**Target volume per atom among crystals of two elements**

The question here is which of 12 crystals of two elements has a volume per atom of 18.7 Å³, to within 0.6 Å³. We calculate the volume per atom for one candidate at a time with revPBE+D3 in GPAW 26.7.0.

For every candidate, the mean atomic mass is known in advance and is listed below.

| candidate | structure | mean atomic mass (u) |
|---|---|---|
| TaSe2 | P6_3/mmc | 112.96 |
| GeSe | Pnma | 75.80 |
| SiC | wurtzite | 20.05 |
| GaAs | wurtzite | 72.32 |
| GaP | wurtzite | 50.35 |
| GaN | wurtzite | 41.87 |
| SnSe2 | CdI2 type | 92.22 |
| CuO | Cccm | 39.77 |
| TiSe2 | CdI2 type | 68.60 |
| ScF3 | ReO3 type | 25.49 |
| SiC | P6_3mc | 20.05 |
| BeSe | zinc blende | 43.99 |

For crystals of two elements, previous results suggest that the volume per atom is usually larger when the mean atomic mass is higher. This steers the search.

1. Starting with SiC (wurtzite), the result is 10.5 Å³.
2. Too low, then, so we look for a higher mean atomic mass and pick TiSe2 (68.60 u). The result is 21.9 Å³.
3. The linear estimate from the last two results is a mean atomic mass of about 54.97 u. The closest remaining candidate is GaP, at 50.35 u, which gives 20.9 Å³.
4. This is above the target, so we move to a crystal with a lower mean atomic mass, namely CuO (39.77 u), which gives 11.2 Å³.
5. The last two results, taken on a straight line, reach the target at a mean atomic mass of approximately 47.95 u. The candidate closest to this value is BeSe (43.99 u), for which the result is 17.0 Å³.

The results gathered so far, together with the search rule, narrow the mean atomic mass of the wanted crystal to between 43.99 u and 50.35 u. As there are no untried candidates in that range, the search ends here. The closest we got was BeSe's value of 17.0 Å³.